Target surface energy in films with (11-20) faces

Target: a surface energy of 0.52 J/m², within 0.08 J/m². Candidates: 13 films with (11-20) faces. Method: PBEsol in Quantum ESPRESSO 7.5, one candidate at a time. The table lists the mean nearest-neighbour distance of each candidate from earlier calculations.

| candidate | crystal structure | film | mean nearest-neighbour distance (Å) |
|---|---|---|---|
| Ta2CN(11-20) | P3m1 | 9.7 Å | 2.0171 |
| Na5BrCl4(11-20) | R-3m | 4.0 Å | 2.6509 |
| ZnSiN2(11-20) | R3m | 7.6 Å | 1.7596 |
| GaIn3P4(11-20) | R3m | 10.2 Å | 2.4564 |
| AlGa3As3P(11-20) | R3m | 4.0 Å | 2.3611 |
| TiSiC2(11-20) | P6_3mc | 6.4 Å | 1.8668 |
| TiP(11-20) | P6_3/mmc | 3.5 Å | 2.3737 |
| NiMoP2(11-20) | P6_3/mmc | 5.0 Å | 2.2491 |
| MgSnO3(11-20) | R-3 | 10.6 Å | 2.0153 |
| NiGe(11-20) | R-3m | 9.8 Å | 2.3887 |
| Ti4AlCoN2(11-20) | P-6m2 | 7.3 Å | 2.1288 |
| BaSrI2F2(11-20) | R-3m | 6.4 Å | 2.8203 |
| Ti4C3N(11-20) | R-3m | 7.6 Å | 2.0607 |

Among films with (11-20) faces, a larger mean nearest-neighbour distance mostly goes with a lower surface energy. Earlier results show this, and the search uses it.

Candidate 1 is Ti4AlCoN2(11-20), with a result of 2.31 J/m².

The result is above the target. Next is Na5BrCl4(11-20), whose mean nearest-neighbour distance is larger, at 2.6509 Å. It gives 0.29 J/m².

This falls short. The next candidate, GaIn3P4(11-20), has a smaller mean nearest-neighbour distance of 2.4564 Å. Its result is 0.68 J/m².

After three runs, the search stopped without a hit. The expected range for the mean nearest-neighbour distance is 2.4564 Å to 2.6509 Å. This follows from the results and the rule used to pick candidates. No untried candidate is inside this range. The best result was 0.68 J/m², for GaIn3P4(11-20).